This section asks which pressure gives SiO2 (P3_121) a mean nearest-neighbour distance of 1.619 Å, within 0.001 Å. Each run is a PBE calculation in CP2K. The calculations are limited to a fixed set of settings, namely 0, 5, 10 and 20 GPa.

A first calculation at 0 GPa yields 1.625 Å.

It is well established that pressure usually brings the atoms closer together. With the current value too high, the sensible next choice is 10 GPa, and it yields 1.614 Å.

A straight line through the last two runs reaches the target at about 5.5 GPa. The nearest available setting is 5 GPa, which gives 1.620 Å.

With the result inside the tolerance around the target of 1.619 Å, the search is complete.